## Sifting through arsenic-doped crystals in pursuit of a given substitution energy

We look for a crystal with a substitution energy of 1.67 eV, within 0.10 eV, among 12 arsenic-doped crystals, calculating one candidate after another with PBEsol in the unnamed plane-wave code. The table that follows sets out the change in volume per atom for each candidate, taken from earlier calculations.

```
candidate   crystal structure                      defect  change in volume (%)
CdAg2SiS4              Pmn2_1  As-doped, cell of 32 atoms                   0.7
MgCd5S6                  P3m1  As-doped, cell of 36 atoms                   0.6
BeCd3S4                 P-43m  As-doped, cell of 32 atoms                   0.8
ZnGaNO                 Pca2_1  As-doped, cell of 32 atoms                   4.6
ScInSe2                   R3m  As-doped, cell of 52 atoms                  −0.4
Si3Ge3Sn2                P3m1  As-doped, cell of 32 atoms                   0.3
RuO2                 P4_2/mnm  As-doped, cell of 24 atoms                  −0.6
ZnAg2GeTe4                I-4  As-doped, cell of 32 atoms                  −1.7
Ta2W2Si7Ge                 Cm  As-doped, cell of 48 atoms                   0.0
In                     I4/mmm  As-doped, cell of 32 atoms                  −0.8
Ga2Ag2Te3S                 C2  As-doped, cell of 32 atoms                  −1.6
SrCu2S2                I4/mmm  As-doped, cell of 25 atoms                   1.4
```

Previous results for arsenic-doped crystals suggest a useful rule: where the change in volume per atom is larger, the substitution energy is mostly higher too. The search makes use of this.

1. We start with As-doped Ga2Ag2Te3S, which gives 0.91 eV.
2. The last result is too low. Going to a larger change in volume per atom means As-doped ScInSe2, with −0.4 %, and its result is 1.44 eV.
3. Joining the last two results with a straight line gives a change in volume per atom of about 0.1 % for the target, and among the remaining crystals As-doped Ta2W2Si7Ge (0.0 %) lies nearest. Its result is −0.18 eV.
4. Here the rule of thumb fails: the value for As-doped Ta2W2Si7Ge moves away from the target, so the change in volume per atom cannot be all that matters. The search carries on. Since the value is below the target, a crystal with a larger change in volume per atom comes next. As-doped SrCu2S2, whose change in volume per atom is 1.4 %, yields 1.72 eV.

This crystal is the one the search set out to find.